Among 13 crystals that contain selenium, the one with a minimum direct gap of 0.64 eV, within 0.08 eV, is sought. The minimum direct gap is calculated for one candidate at a time, with PBE+D3(BJ) in VASP 6.6.1. Earlier work provides volume per atom for each candidate, as listed in the following table.

```
candidate          volume per atom (Å³)
In4SeS3 (P-3m1)                   27.10
MgSbSe3 (R-3)                     25.76
Al4SeS3 (P3m1)                    22.15
Ga3In5Te3Se5 (Cm)                 29.63
ZnSe (wurtzite)                   22.69
WSe2 (R3m)                        19.88
Sc2TeSe2 (R3m)                    24.66
MgHgSe2 (P-6m2)                   29.26
Al8Se7S (P3m1)                    24.11
GeSn2Se4S2 (Cm)                   23.39
Mg3SeS2 (P-3m1)                   17.99
Al6Te2Se3S (Cm)                   26.33
MoTeSe (Pmma)                     22.02
```

It has been found for crystals that contain selenium that, where the volume per atom is larger, the minimum direct gap is mostly smaller. This guides the search.

The first candidate is ZnSe. Its minimum direct gap comes out as 1.34 eV.

The value is too high. The next candidate, MgSbSe3, has a larger volume per atom (25.76 Å³). For it, 1.07 eV is obtained.

This is too high. So a crystal with a larger volume per atom is taken next: In4SeS3, with 27.10 Å³. It gives 0.68 eV.

The target of 0.64 eV is met by this crystal. The search stops here.